# Searching crystals of space group C2/m for a target mean nearest-neighbour distance

The target is a mean nearest-neighbour distance of 2.479 Å, within 0.030 Å. There are 14 crystals of space group C2/m to choose from. Candidates are calculated one by one, using PET-OMat-S in UPET 0.3.1.

For each candidate, the mean atomic mass is known in advance. It is shown below.

| candidate | mean atomic mass (u) |
|---|---|
| Ge | 72.6 |
| Sn2TeSe | 111.0 |
| Si3C2 | 21.7 |
| Y2Sc3InN6 | 42.6 |
| CsYZn8 | 74.5 |
| Na2MnO3 | 24.8 |
| ZrTi2MoC4 | 41.4 |
| TaV2CrC4 | 47.9 |
| Nb5Se2S2 | 76.3 |
| Cd2SeS | 84.0 |
| Co2Ni4Pt3 | 104.2 |
| Na3InCo2O6 | 33.1 |
| Sc3Ga2N5 | 34.4 |
| Cd5PbS6 | 80.1 |

The choice is guided by earlier results. In crystals of space group C2/m, the mean atomic mass and the mean nearest-neighbour distance mostly rise together. A higher mean atomic mass points to a larger mean nearest-neighbour distance.

First comes CsYZn8. Its result is 2.750 Å. That is too high. So the next crystal should have a lower mean atomic mass. The choice is TaV2CrC4, with a mean atomic mass of 47.9 u. It gives 2.064 Å. A straight line through the last two results puts the target at a mean atomic mass of about 64.0 u. Among the crystals left, Ge comes nearest, at 72.6 u. It gives 2.480 Å. That is close enough to 2.479 Å. So this crystal is the answer. It took three runs.